Locating the biaxial strain in the (001) plane at which Si (Cmcm) attains a target minimum direct gap

We determine the biaxial strain in the (001) plane at which the minimum direct gap of Si (Cmcm) reaches 1.73 eV within 0.01 eV, using SCC-DFTB calculations in DFTB+ 25.1. Calculations are available only at the following settings: -2.25, -1.5, -0.75 and 0 %.

An initial run at 0 % gives 1.54 eV. An extreme setting was tried first. Its result was too low, which leaves only the settings on one side of it. Of these, -1.5 % is run next and gives 1.67 eV. A linear fit to the two most recent results places the target near -2.19 %. At -2.25 %, the nearest setting available, the result is 1.73 eV. The target of 1.73 eV is thus reached within tolerance after three runs.